This search goes through 15 crystals that contain carbon one at a time, calculating the elastic constant C33 with PET-OMAD-S in UPET, until one reaches 336.7 GPa within 20.0 GPa.

For each candidate, the formation energy from previous calculations is listed below.

| candidate | formation energy (eV/atom) |
|---|---|
| Ti3GaC2 (P6_3/mmc) | -0.8914 |
| Hf2TaC3 (I4/mmm) | -0.9412 |
| Hf3WCN3 (P4mm) | -1.2704 |
| TiTa4WC6 (P3m1) | -0.6069 |
| TiNb3Si2C6 (P3m1) | 0.0096 |
| SiSn3C6 (R3m) | 1.3585 |
| In2CS (R3m) | 0.2572 |
| MgAl2GeC (P3m1) | 0.1236 |
| Nb2Ge3C5 (R3m) | 0.3927 |
| Sc2PC2 (I4/mmm) | -0.5418 |
| ZrNbC (R3m) | -0.5837 |
| HfTi2CN2 (I4/mmm) | -1.5991 |
| NbW2CN2 (P-6m2) | -0.6978 |
| Zr2Ti2CN3 (R3m) | -1.6874 |
| HfMoC (R3m) | -0.4537 |

The choice is steered by earlier results for crystals that contain carbon, in which formation energy and elastic constant C33 mostly move in opposite directions, a higher formation energy going with a lower elastic constant C33.

The calculation for Zr2Ti2CN3, the first candidate, gives 394.3 GPa.

That is too high, so a crystal with a higher formation energy is next: Hf3WCN3, whose formation energy is -1.2704 eV/atom. It gives 587.0 GPa.

The result for Hf3WCN3 moved away from the target, against the rule of thumb, so formation energy is not all that counts. The search goes on. Since that is too high, TiNb3Si2C6 is run next for its higher formation energy (0.0096 eV/atom). It gives 339.9 GPa.

That is the one. Three runs in all.